**Target longitudinal speed of sound search in crystals of space group Cmcm**

This search goes through 11 crystals of space group Cmcm, calculating the longitudinal speed of sound of each in turn with PET-OMat-S in UPET, until one reaches 3.64 km/s within 0.10 km/s.

The mean nearest-neighbour distance of each candidate is known from earlier calculations, as listed below.

| candidate | mean nearest-neighbour distance (Å) |
|---|---|
| Fe3GeN | 2.01 |
| Na2NiAs2 | 2.65 |
| K2PdAs2 | 2.85 |
| NbV2C | 2.25 |
| Ge3Pb | 2.56 |
| NiHS2 | 1.94 |
| NaPdSi2 | 2.57 |
| TiAlAg2 | 2.81 |
| NaMgVO4 | 1.85 |
| ScZnAu | 2.77 |
| Zr3Te2Se | 2.83 |

Guiding the choice is a trend from earlier results for crystals of space group Cmcm: those with a larger mean nearest-neighbour distance mostly have a lower longitudinal speed of sound. For K2PdAs2, the first candidate, the longitudinal speed of sound is 2.94 km/s. With the value too low, Na2NiAs2 is tried next for its smaller mean nearest-neighbour distance of 2.65 Å. Result: 3.63 km/s. With a result matching 3.64 km/s, this crystal is the one looked for. It took two runs.